# Searching crystals of four elements for a wanted density

To find which of 13 crystals of four elements has a density of 2.885 g/cm³ within 0.200 g/cm³, we run SevenNet-l3i5 calculations in SevenNet, one candidate at a time.

The mean atomic mass is already known for each candidate and is listed below.

| candidate | structure | mean atomic mass (u) |
|---|---|---|
| TiSn3Se2S6 | C2 | 63 |
| Mg2ZnCd3O6 | Cm | 46 |
| Sr2ZrHfN4 | C2/m | 63 |
| Cd5HgSe3S3 | P3m1 | 91 |
| ZrSiGeO6 | P2 | 32 |
| La2ScAlO6 | P4/mmm | 45 |
| BaSr2Sn3O9 | P4/mmm | 54 |
| MgCd2Hg3Se6 | P3m1 | 110 |
| Mg2GaAgS4 | Pmn2_1 | 44 |
| TaWMoP3 | P3m1 | 92 |
| Zn5Sn2SeS6 | R3m | 60 |
| Ti2Al9NiPt3 | R3 | 66 |
| CoIrSi2Ge2 | R-3m | 75 |

The choice is guided by earlier results for crystals of four elements: those whose mean atomic mass is higher mostly have a density that is higher.

First up is MgCd2Hg3Se6, which gives 6.121 g/cm³. That is too high, so we turn to a crystal with a lower mean atomic mass: CoIrSi2Ge2, whose mean atomic mass is 75 u. It gives 8.301 g/cm³. This moves away from the target despite the rule of thumb, a reminder that the mean atomic mass is only a rough guide. We continue with CoIrSi2Ge2 set aside. Since the result is above the target, the next candidate should have a lower mean atomic mass. We pick ZrSiGeO6 (32 u), which gives 2.837 g/cm³. It therefore matches the target of 2.885 g/cm³, and the search is complete.